Which of the crystals of space group Pm-3m has the transverse speed of sound we need

To find which of 8 crystals of space group Pm-3m has a transverse speed of sound within 0.030 km/s of 4.658 km/s, I calculated the candidates in turn with LDA, using GPAW 26.7.0.

Earlier calculations give the mean nearest-neighbour distance for each candidate, as follows:

```
candidate  mean nearest-neighbour distance (Å)
Y4P3S                                   2.7594
Sc3InC                                  2.4095
Ca3BiN                                  2.5934
Ca3AsN                                  2.5208
Ca3SbN                                  2.5726
Zr4PN3                                  2.3572
Ti3InC                                  2.2521
CaB6                                    1.8435
```

Earlier results for crystals of space group Pm-3m show that those with a larger mean nearest-neighbour distance mostly have a lower transverse speed of sound, so I used that to guide my choice.

The first crystal I calculated was Ca3SbN, which gave 3.787 km/s. As the last result was too low, the search moved to a smaller mean nearest-neighbour distance and took Ti3InC (2.2521 Å), giving 4.049 km/s. Too low. Next I took CaB6, whose mean nearest-neighbour distance is smaller (1.8435 Å), and got 5.864 km/s. I've now made three runs in total and found no crystal that fits. Given the rule I followed in choosing candidates, the results point to a mean nearest-neighbour distance somewhere from 1.8435 Å to 2.2521 Å, yet no remaining candidate sits in that interval. Ti3InC came nearest, with 4.049 km/s.